Screening crystals that contain aluminium for a chosen heat capacity at 300 K

Our task is to find, among 9 crystals that contain aluminium, a crystal with a heat capacity at 300 K of 21.2 J/(K·mol of atoms), within 0.1 J/(K·mol of atoms). Each candidate is calculated in turn with PBEsol, using VASP.

From earlier calculations we already know the mean nearest-neighbour distance of each candidate, as listed in the following table.

```
candidate    structure  mean nearest-neighbour distance (Å)
TiTaAl6           Cmmm                                2.696
Al2NiRu        Heusler                                2.529
Sc2AlNi3         P-3m1                                2.582
CaAl2      cubic Laves                                2.972
Al3InP4          P-4m2                                2.393
Al3Sb2P           P3m1                                2.516
Al2CuPt           P2/m                                2.600
Sc3AlC           Pm-3m                                2.421
AlGa3Sb4         P-43m                                2.651
```

For crystals that contain aluminium, earlier results suggest that the mean nearest-neighbour distance and the heat capacity at 300 K tend to rise together: a larger mean nearest-neighbour distance mostly comes with a higher heat capacity at 300 K. This helps us choose among the candidates. For the first candidate, Al2NiRu, the heat capacity at 300 K comes to 22.6 J/(K·mol of atoms). This is too high, so a crystal with a smaller mean nearest-neighbour distance is chosen next: Al3InP4, with a mean nearest-neighbour distance of 2.393 Å. It gives 21.2 J/(K·mol of atoms). Since this is within the tolerance of the target, this crystal is the one we were looking for.